Task: find which of 13 crystals of four elements had a mean nearest-neighbour distance of 2.05 Å, within 0.02 Å. The mean nearest-neighbour distance was calculated with r2SCAN+D3(BJ) in VASP 6.6.1, one candidate at a time.

Candidates, with their mean atomic mass already known:

```
candidate    structure  mean atomic mass (u)
ZrHf2TiSe8          P2                    94
WMoTe2Se2           Pm                   115
Mo2TeSe2S       P2_1/m                    85
Mg2Al2Te2S3      P-3m1                    50
Cu2HgSiTe4       I-42m                   108
K2ZnSiH8          P3m1                    15
WMoP2I2         Pmc2_1                    99
ReWTe2S2        Pmn2_1                   115
LiGeBS4            I-4                    31
CdCuSnO3          P4mm                    57
MgZnSn2O4         P4mm                    49
Bi5SbTe7Se2       P3m1                   148
NbWSe3S           P3m1                    91
```

The next candidate was chosen using earlier results for crystals of four elements, in which a higher mean atomic mass mostly came with a larger mean nearest-neighbour distance.

Run 1 was on Bi5SbTe7Se2. The mean nearest-neighbour distance came to 3.04 Å. Too high, so a crystal with a lower mean atomic mass was taken next: LiGeBS4 (mean atomic mass 31 u). It gave 2.04 Å. The value fell within the tolerance, so the search ended with this crystal.